At which biaxial strain in the (001) plane does the mean nearest-neighbour distance of GeS2 (P4_2/nmc) reach 2.2140 Å, within 0.0020 Å? We answer this with calculations using PET-MAD-S 1.6+D3(BJ) in UPET 0.3.1. For this question, the set of allowed settings is fixed: -4.5, -3, -1.5 and 0 %.

The first run, at 0 %, gives 2.2346 Å. At this point the result is too high. It is known that stretching a crystal usually moves its atoms apart. Applying this, the next setting is -3 %, and the run gives 2.2138 Å.

This lies within the tolerance around the target, and the search is complete after two runs. Interpolated between the runs, the setting that gives exactly 2.2140 Å is about -2.97 %.